Calculations with PBEsol in VASP 6.6.1 are used to find out which share of Ga replaced by Al brings the mean nearest-neighbour distance of LiGaO2 (P4/mmm) to 1.9105 Å, to within 0.0030 Å. It should be kept in mind that runs are possible only at 0, 33.3, 66.7 and 100 %.

The first run, at 33.3 %, gives 1.8840 Å.
Because the result is too low and the direction is not yet known, a second run is made at 0 %. This gives 1.9089 Å.
Since this lies within the tolerance, no further runs are needed.